This report tracks a search among 13 sheets that contain aluminium for a band gap of 2.29 eV within 0.06 eV, using r2SCAN in the unnamed code, one candidate per run.

The mean nearest-neighbour distance of each candidate is known from earlier calculations:

```
candidate       mean nearest-neighbour distance (Å)
Al2SeS                                       2.3822
Al6TeSe3S2                                   2.4165
AlGaTeSe                                     2.5158
AlGa5Se3S3                                   2.3873
AlF3                                         1.8148
Al2TeSe                                      2.5540
Al4Ga2Se3S3                                  2.3715
GaAlN2                                       1.8028
AlGaTe2                                      2.5796
Al3Ga5Te2Se2S4                               2.3796
AlGaIn10Te12                                 2.7642
GaAl3N4                                      1.7978
Al7GaTe2Se2S4                                2.3777
```

Among sheets that contain aluminium, a larger mean nearest-neighbour distance has mostly gone with a smaller band gap in earlier results, and the choice follows this.

We start with AlGaTe2. Its band gap comes out as 2.12 eV. Too low. We move to a smaller mean nearest-neighbour distance and take Al2TeSe (2.5540 Å), which gives 2.03 eV. Contrary to the rule of thumb, Al2TeSe moved the result away from the target. Mean nearest-neighbour distance alone does not decide it, and we go on. Since the value is too low, we pick AlGaTeSe, whose mean nearest-neighbour distance is smaller at 2.5158 Å. The result is 2.17 eV. This is too low, so next is a crystal with a smaller mean nearest-neighbour distance: Al6TeSe3S2, with 2.4165 Å. It gives 2.28 eV. This is the crystal that was looked for, and the search ends.